## Hf2TiSnS8 (Cm): the biaxial strain in the (100) plane that gives a wanted mean nearest-neighbour distance

We searched for the biaxial strain in the (100) plane that brings the mean nearest-neighbour distance of Hf2TiSnS8 (Cm) to 2.4745 Å within 0.0020 Å, using MACE-MPA-0+D3(BJ) in MACE 0.3.16. Runs are available only at -3, -1.5, 0, +1.5 and +3 %.

First result: 2.4859 Å, at -1.5 %.

The value so far is too high. Since stretching a crystal usually moves its atoms apart, the next setting is -3 %, which gives 2.4755 Å.

That is within tolerance, so no further run is needed. The search took two runs.